# Finding a crystal with a chosen ionisation energy among films with (11-20) faces

The task is to find a crystal among 12 films with (11-20) faces whose ionisation energy is 4.94 eV. A deviation of 0.04 eV is allowed. We calculate one candidate after another with rSCAN in GPAW. These calculations start from structures relaxed with PBEsol. The band gap of each candidate was calculated earlier. The next table gives these values.

| candidate | crystal structure | film | band gap (eV) |
|---|---|---|---|
| AlP(11-20) | wurtzite | 11.6 Å | 2.1 |
| GaInP2(11-20) | R3m | 8.0 Å | 1.6 |
| CuCl(11-20) | wurtzite | 9.3 Å | 1.7 |
| GaP(11-20) | wurtzite | 5.7 Å | 1.3 |
| Zn3Te2S(11-20) | P3m1 | 6.2 Å | 2.1 |
| ZnHgTeSe(11-20) | P3m1 | 4.3 Å | 2.3 |
| GeTe(11-20) | R3m | 10.4 Å | 0.6 |
| Si2Ge(11-20) | P3m1 | 3.9 Å, H-capped | 2.4 |
| GaAlN2(11-20) | R-3m | 8.8 Å | 0.7 |
| AlWN2(11-20) | P3m1 | 5.9 Å | 0.5 |
| InN(11-20) | wurtzite | 5.3 Å | 0.6 |
| ZnSiCS(11-20) | – | 8 Å, S at the surface | 1.0 |

Among films with (11-20) faces, a larger band gap mostly goes with a higher ionisation energy. This is known from earlier results. It guides the choice of candidates.

First comes Si2Ge(11-20). The calculated ionisation energy is 5.24 eV. This is too high. So we pick a crystal with a smaller band gap: Zn3Te2S(11-20), with 2.1 eV. It gives 5.72 eV. The value for Zn3Te2S(11-20) is further from the target than before. The band gap alone does not decide the outcome. We keep searching. We are above the target. Next is GaP(11-20), with a smaller band gap of 1.3 eV. Its result is 5.97 eV. The result for GaP(11-20) moved away from the target. This goes against the rule of thumb. So the band gap is not all that counts. We continue the search. We are above the target. Next is AlWN2(11-20), with a smaller band gap of 0.5 eV. Its result is 3.93 eV. A linear estimate from the last two results points to a band gap near 0.9 eV. The closest remaining candidate is ZnSiCS(11-20) (1.0 eV). The result is 5.00 eV. The result is above the target. The next candidate should have a smaller band gap. We take GaAlN2(11-20), whose band gap is 0.7 eV. It gives 4.92 eV. The tolerance is met. We have found the crystal we were looking for.